This section identifies a crystal among 13 crystals that contain aluminium whose band gap equals 5.121 eV within 0.200 eV. Each candidate is calculated in turn with rSCAN in VASP 6.6.1.

The table below gives the formation energy of every candidate from earlier calculations.

```
candidate  structure  formation energy (eV/atom)
Y2ScAlO6         R-3                      -3.753
TaAlSn2O6     P4/mmm                      -2.348
AlGaBiAs        Pmm2                      -0.203
Hf3AlC         Pm-3m                      -0.592
Al2Si2O7       Fd-3m                      -2.895
AlCuIrRu        P4mm                      -0.209
La2ScAlO6        R-3                      -3.779
Ti3AlC         Pm-3m                      -0.692
Al2NiAg      Heusler                      -0.253
Al2GaInP4        R3m                      -0.578
Sc3AlC         Pm-3m                      -0.735
AlPO4         P3_221                      -2.942
TaAlGe2O6     P4/mmm                      -2.140
```

The choice of candidates follows a trend seen in earlier results for crystals that contain aluminium. In these, a higher formation energy usually comes with a smaller band gap.

The first candidate is TaAlSn2O6, whose band gap comes out at 1.489 eV. To bring the value up, we move to Y2ScAlO6, which has a lower formation energy (-3.753 eV/atom). Its result is 4.981 eV. The value matches the target of 5.121 eV within the tolerance, so this crystal ends the search after two runs.